The question is which of 12 crystals of space group Cmmm has a formation energy of −3.397 eV/atom, to within 0.100 eV/atom. We answer it with r2SCAN calculations in GPAW, one candidate at a time.

The table collects the mean atomic mass of the candidates, which we know before starting.

```
candidate   mean atomic mass (u)
La2ScAl3O9                 36.51
BaTi3Pb2O9                 55.95
TiNb7N8                    50.64
In2Ag9Au                  116.45
TiTaSi2                    71.25
HfNb7N8                    58.81
In3Ni2Ag                   94.95
ZrHfNi8As4                 74.21
ZrNb7N8                    53.35
Ga4Sb3As                   89.89
W5Mo                      169.19
TaNb2Ru9                  106.37
```

In earlier results for crystals of space group Cmmm, the formation energy is mostly higher where the mean atomic mass is higher. This guides which candidate we examine next.

We start with HfNb7N8, whose formation energy comes out at −1.224 eV/atom. To bring the value down, we select La2ScAl3O9, whose mean atomic mass of 36.51 u is lower, and obtain −3.421 eV/atom. With this result, the search finds the crystal that matches the target of −3.397 eV/atom.